Reaching a set density in LiAg2BrCl2 (P3m1) by changing the biaxial strain in the (0001) plane

The question is at which biaxial strain in the (0001) plane the density of LiAg2BrCl2 (P3m1) reaches 4.979 g/cm³, within 0.009 g/cm³. We answer it with PET-MAD-S 1.6+D3(BJ) calculations in UPET. The settings we can actually compute are -1.5, 0, +1.5 and +3 %, and no others.

Starting from 0 %, we obtain 5.040 g/cm³. We are too high at the moment. We know that stretching a crystal usually lowers its density. That points to +3 %, which gives 4.927 g/cm³. Fit a straight line to the last two results and the target lands at roughly +1.6 %. At +1.5 %, the nearest setting, we get 4.979 g/cm³. That is within the tolerance, so the search stops here.